This section describes a search among 10 crystals that contain iodine for an effective electron mass of 0.190 mₑ (tolerance 0.010 mₑ). Candidates were calculated sequentially with PBEsol in GPAW.

For reference, the values of minimum direct gap obtained in earlier calculations are summarised below for all candidates.

```
candidate          minimum direct gap (eV)
K2AgI3 (P-3m1)                        2.43
Rb2LuAgI6 (Fm-3m)                     2.15
NaInICl (P4/mmm)                      0.76
CuI (zinc blende)                     1.14
BaI2 (Pnma)                           3.16
Li6HS2I (C2)                          3.62
K6ICl5 (Cmmm)                         4.51
Ag5I2Cl3 (Immm)                       0.62
K3IO (Pm-3m)                          1.12
RbLi2BiI6 (Fm-3m)                     2.39
```

For crystals that contain iodine, earlier calculations indicate that the effective electron mass is mostly larger where the minimum direct gap is larger. This relation informed the order in which candidates were examined.

The calculation for K3IO, the first candidate, gives 0.313 mₑ. Since the result is too high, a candidate with a smaller minimum direct gap was selected, namely Ag5I2Cl3 (0.62 eV), which gives 0.200 mₑ. This crystal meets the requirement, and no further candidates were examined.